The aim is to find the share of Ga replaced by Al at which AgGaS2 (I-42d) has a lattice parameter a of 8.093 Å to within 0.002 Å, using r2SCAN in VASP 6.6.1. The settings open to us are limited to 0, 25, 50, 75 and 100 %.

The run at 50 % comes out at 8.114 Å. Too high, but a single run gives no direction, so we added a run at 0 %. It gives 8.131 Å.

This went in the wrong direction. Turning to the other side, the run at 75 % gives 8.105 Å. Since the last step did not go far enough, we went on to 100 %. It gives 8.094 Å. Close enough to 8.093 Å, so the search is complete.